## Which pressure brings the band gap of BaGe3SnO9 (P-6c2) to its target value

Our aim was to locate the pressure at which BaGe3SnO9 (P-6c2) has a band gap of 5.46 eV, allowing a deviation of 0.03 eV, and we did this through a series of HSE06@PBE calculations in GPAW 26.7.0. Structural relaxation had already been carried out with PBEsol before these values were calculated. Only the settings 0, 4, 8 and 16 GPa were available for runs, and no values between them have been computed.

Our starting point was 0 GPa, where the calculation gave 4.80 eV. After the first run, made at an extreme of the range, came out too low, the direction of the search was fixed, and the following run at 4 GPa produced 5.03 eV.

Following a straight line through the previous two results, we expected to meet the target at about 11.5 GPa. The closest available setting, 8 GPa, gave 5.21 eV. A straight line through the last two runs reaches the target at about 13.6 GPa. The nearest available setting is 16 GPa, and the run there gave 5.46 eV. The result matches the target of 5.46 eV within the tolerance, and with four runs made the search was finished.